Search for the shear strain between [001] and [010] that brings the mean nearest-neighbour distance of NiCu2Sn (Pm) to 2.5370 Å, within 0.0005 Å. The values are calculated with LDA in SIESTA 5.4.2. The set of possible settings is fixed. It consists of 0, +1.5, +3 and +4.5 %.

First run: +3 %, giving 2.5318 Å.
Too low. A single run cannot tell which way to go. The next run is at +4.5 %: 2.5252 Å.
The last two runs define a straight line. It hits the target near +1.8 %. The run at +1.5 %, the nearest setting, gives 2.5359 Å.
Right direction, too short a step. So 0 % is next. Result: 2.5385 Å.
No setting reaches 2.5370 Å within the tolerance. The two neighbouring settings 0 % and +1.5 % give results on either side of it. Of these, +1.5 % is closer, with 2.5359 Å. Drawing a straight line between the results gives roughly +0.9 %.